### Tuning the shortest interatomic distance of Be (diamond) through the pressure

For Be (diamond), the pressure is varied until the shortest interatomic distance reaches 1.995 Å within 0.007 Å. Each run is a PBEsol calculation in the unnamed plane-wave code. No values are stored for settings other than -2, -1, 0, 0.3, 0.7, 1.5, 3, 7.5 and 10 GPa.

The first run, at 0 GPa, gives 2.111 Å. So far the result is too high, and pressure usually brings the atoms closer together. This points to 3 GPa as the next setting. It gives 2.069 Å. A straight line through the last two runs reaches the target at about 8.29 GPa. The nearest available setting is 7.5 GPa, which gives 2.020 Å. A linear estimate from the previous two runs gives about 9.80 GPa. Next comes 10 GPa, the nearest available setting, with 1.997 Å. That result is close enough to 1.995 Å, and the search stops after four runs.